Our aim was to locate the share of Sb replaced by In at which Sn2Sb2Se5 (Cm) has a lattice parameter a of 12.83 Å, allowing a deviation of 0.01 Å, and we did this through a series of PBEsol calculations in VASP 6.6.1. Our runs are restricted to 0, 25, 50, 75 and 100 %, which means any answer must come from among these points.

The first run, at 25 %, gave 12.91 Å. Since the value was above the target and one run alone gave no indication of direction, we tried 0 % next and obtained 12.99 Å.

The last two runs, joined by a straight line, point to about 50 %. At 50 %, the nearest setting we could use, the calculation gave 12.83 Å. Since this is within the tolerance, the search was complete.

To close this part of the report, the table below sets out each run in the order in which it was made.

```
share replaced (%),a (Å)
25,12.91
0,12.99
50,12.83
```